# A target maximum zone-centre phonon frequency without LO shift among crystals of three elements

The candidates are 11 crystals of three elements. The goal is a maximum zone-centre phonon frequency without LO shift of 979.1 cm⁻¹, within 30.0 cm⁻¹. Each candidate is calculated separately with PBEsol in the unnamed plane-wave code. The table below gives the known mean atomic mass of each candidate.

```
candidate  structure  mean atomic mass (u)
Ti2MoGe2      P4/mbm                    67
HfTiO4         F-43m                    48
MgHfSe3          R-3                    88
CrBiO3           R32                    62
Pb6As3P         R-3m                   150
ZrNb2Re         P2/m                   116
Al4CuIr         I422                    61
Li3W4O12       Im-3m                    50
KPbAs       P4_2/mmc                   107
Hg3Te2Se        Imm2                   156
LaAgO2          R-3m                    70
```

For crystals of three elements, earlier results show a trend. Where the mean atomic mass is higher, the maximum zone-centre phonon frequency without LO shift is mostly lower. The choice of candidates follows this trend. Candidate one is ZrNb2Re. It yields 226.8 cm⁻¹. This result is too low. The next candidate therefore has a lower mean atomic mass. It is HfTiO4, with a mean atomic mass of 48 u. Its result is 983.3 cm⁻¹. The sought crystal has been found. No further candidates are checked.